The task: find the strain along [001] under uniaxial stress at which Mn2ZnAl (P4/mmm) has a transverse strain of 0.18 %, within 0.05 %. We use PET-OMat-S in UPET for each run. Only a fixed set of settings can be run: -1.6, -0.8, +0.8 and +1.6 %.

The first try is at -1.6 %, and it gives 0.42 %.

With the value too high, we look to what we know: a crystal that is stretched in one direction usually shrinks across it. This points to +0.8 %, which gives -0.23 %.

A straight line through the last two runs reaches the target at about -0.71 %. The nearest available setting is -0.8 %. It gives 0.15 %.

That falls within the tolerance. We are done after three runs.

Below is a list of every run just described, kept in the order they were carried out.

| strain (%) | transverse strain (%) |
|---|---|
| -1.6 | 0.42 |
| 0.8 | -0.23 |
| -0.8 | 0.15 |